Finding the pressure at which MoSe2 (2H-MoS2 type) reaches a given width of the top valence band

Search for the pressure that brings the width of the top valence band of MoSe2 (2H-MoS2 type) to 1.54 eV, within 0.02 eV, using r2SCAN+rVV10 calculations in the unnamed plane-wave code. The available settings are 0, 2.1, 4.2, 4.5 and 22.5 GPa. No runs are possible between or beyond them.

Began at 4.5 GPa and got 1.58 eV. Result above target, direction not yet known. A further run at 4.2 GPa gives 1.57 eV.

Not there yet, though the trend is right. The run at 2.1 GPa gives 1.49 eV. Search ended without a match. The target (1.54 eV) falls between the results for 2.1 GPa and 4.2 GPa, which are adjacent settings, yet both are outside tolerance. 4.2 GPa comes nearest with 1.57 eV. Linear interpolation puts the target at roughly 3.41 GPa.